### Worked example: tuning the mean nearest-neighbour distance of RuSn2 (I4/mcm) through the biaxial strain in the (100) plane

For RuSn2 (I4/mcm), we look for the biaxial strain in the (100) plane at which the mean nearest-neighbour distance comes to 2.7770 Å, allowing a deviation of 0.0010 Å. Each run uses r2SCAN in the unnamed code. Calculations are available only at the following settings: -1.6, -0.8, 0, +0.8 and +1.6 %.

At +0.8 %, the first result is 2.7912 Å.

So far the result is too high. We know that stretching a crystal usually moves its atoms apart. Following that, the next run uses 0 % and yields 2.7892 Å.

Continuing in the same direction to −1.6 % gives 2.7655 Å.

Next, a straight line through the two latest points suggests about −0.82 %. The nearest available choice, −0.8 %, yields 2.7771 Å.

That value lies close enough to the target of 2.7770 Å, and the search stops after four runs.

All of the runs discussed in the steps above are summarised in the table that follows, in the order they were made.

<table>
<tr><th>strain (%)</th><th>mean nearest-neighbour distance (Å)</th></tr>
<tr><td>0.8</td><td>2.7912</td></tr>
<tr><td>0</td><td>2.7892</td></tr>
<tr><td>−1.6</td><td>2.7655</td></tr>
<tr><td>−0.8</td><td>2.7771</td></tr>
</table>